At which biaxial strain in the plane normal to [111] does the energy above the undeformed crystal of BaZrO3 (cubic perovskite) reach 3.0 meV/atom, within 0.8 meV/atom? Calculations with PBE in the unnamed code answer this. Runs can be made at -2.5, -2, -1.5, -1 and -0.5 % only.

The search starts at -0.5 %. This gives 0.7 meV/atom. The last result was too low. In general, the energy rises as the crystal is deformed further. This led to -1.5 % as the next setting, with a result of 6.2 meV/atom.

The target lies between the results at -1.5 % and -0.5 %. The next run is at -1 %, between the two. It gives 2.7 meV/atom. This is within the tolerance, and the search ended.